Question: at which share of As replaced by P does the lattice parameter c of As (R-3m) reach 9.41 Å, within 0.06 Å? Calculations with PBE+D3(BJ) in VASP are used to answer it. Runs are available only at 0, 25, 50, 75 and 100 %.

First, at 25 %: 10.00 Å.

A second point is needed to find the direction, as the value is too high. At 75 % it is 9.45 Å.

The result meets the target (9.41 Å) within tolerance. Search complete.